This search covers 11 crystals that contain copper and targets a Debye temperature of 321.02 K within 7.00 K. The Debye temperature is calculated for each candidate in turn, with EAM in LAMMPS 22 Jul 2025. We list the known mean atomic mass for each candidate here.

```
candidate	mean atomic mass (u)
CoCu3Pt3 (Imm2)	119
TaCoCu (Imma)	101
CoNiCu2 (Imm2)	61
Al2Cu (I4/mcm)	39
CuAg (Pmmn)	86
Cu7Au (P-6m2)	80
TiCu6W (Pmm2)	77
Fe2CoCu (I4/mmm)	59
CoCu3Pt2 (P3m1)	107
CoNiCu (C2/m)	60
NiCu7Ag2Pt2 (Pmm2)	92
```

Among crystals that contain copper, a higher mean atomic mass has mostly gone with a lower Debye temperature in earlier results. We use this to pick candidates. The first result, for CoCu3Pt3, is 248.36 K. Since the value falls short, we try NiCu7Ag2Pt2, whose mean atomic mass is lower at 92 u. It gives 252.39 K. The value is too low, and Cu7Au, having a lower mean atomic mass of 80 u, is therefore examined. It gives 234.95 K. The result for Cu7Au moved away from the target, against the rule of thumb, so the mean atomic mass is not all that counts. We continue the search. Since the value falls short, we try Fe2CoCu, whose mean atomic mass is lower at 59 u. It gives 326.02 K. This crystal fits the search, and no further candidates need to be checked.